It is asked at which biaxial strain in the (11-20) plane the mean nearest-neighbour distance of Al3CoCu (P3m1) reaches 2.37 Å, within 0.01 Å. The question is answered by calculations with PBEsol in VASP. The settings open to calculation are restricted to -2, -1, 0, +1 and +2 %.

The first run, at 0 %, gives 2.41 Å.
The value obtained so far is too high. Since stretching a crystal usually moves its atoms apart, the next run is made at -1 %, which gives 2.39 Å.
From a straight line through the two most recent results, the target is expected at about -2.0 %. At -2 %, the closest setting available, 2.37 Å is obtained.
With this result the target of 2.37 Å is reached within the tolerance, and the search is ended.